At what share of In replaced by Al does the volume per atom of In2AsP (R3m) come to 23.49 Å³, within 0.30 Å³? The runs below, done with PBE in VASP, answer this. I should say that runs are possible at 0, 25, 50, 75 and 100 % and at nothing in between.

The first setting tried was 50 %, and it gave 24.84 Å³. That is too high, and from one run alone it isn't clear which way to go, so the second run was at 25 %. It gave 26.38 Å³. A linear estimate from the last two runs gives about 72 %. The next run was therefore at 75 %, the nearest available setting, with a result of 23.47 Å³. That meets the target within the tolerance, so there was no need to go further. In all, the search used three runs.